# A screen of films that contain silicon for a chosen work function

This search looks among 8 films that contain silicon for one whose work function equals 3.482 eV, within 0.060 eV. Candidates are calculated one after the other with PBEsol in Quantum ESPRESSO 7.5. Earlier calculations provide the mean nearest-neighbour distance for every candidate, as shown in the following table.

| candidate | crystal structure | film | mean nearest-neighbour distance (Å) |
|---|---|---|---|
| CaSi(001) | Cmcm | 9.7 Å | 2.7248 |
| NiSi(001) | P2_13 | 4.5 Å | 2.2717 |
| SiGe2C(010) | Cm | 4.7 Å | 1.9998 |
| CoRuSi2(110) | P4/mmm | 6.1 Å | 2.3737 |
| TiIrSi2(010) | P2_1/m | 4.0 Å | 2.4838 |
| Ta2WSi6(001) | C222 | 6.5 Å | 2.5607 |
| SrSi2(001) | P4_332 | 6.5 Å | 2.6066 |
| VCo2NiSi2(010) | P2_1/m | 3.5 Å | 2.2169 |

Earlier results for films that contain silicon show that those with a larger mean nearest-neighbour distance mostly have a smaller work function. The next candidate is chosen with this in mind.

For the first candidate, Ta2WSi6(001), the calculation gives 4.131 eV. The result is above the target. The search therefore moves to a crystal with a larger mean nearest-neighbour distance, CaSi(001) (2.7248 Å), which gives 3.446 eV. This crystal is the one that was looked for, so the search ends here.